The minimum direct gap of KNbO3 (P4mm) depends on the biaxial strain in the (001) plane. The setting at which it reaches 2.502 eV, within 0.010 eV, is located here by calculations with MS2 in GPAW 26.7.0. Before these calculations, the structures were relaxed with a different method, LDA. The available settings are restricted to 0, +0.75, +1.5 and +2.25 %, and no intermediate values can be computed.

The initial run is made at 0 %. It gives 2.750 eV. A value that is too high at the extreme setting used first confines the search to one side. Accordingly, the next run is made at +0.75 % and gives 2.658 eV. Drawing a straight line through the two most recent results, one expects the target at roughly +2.02 %. At +2.25 %, the nearest setting to this, the value is 2.498 eV. This result agrees with the target of 2.502 eV within the tolerance, and the search ends after three runs.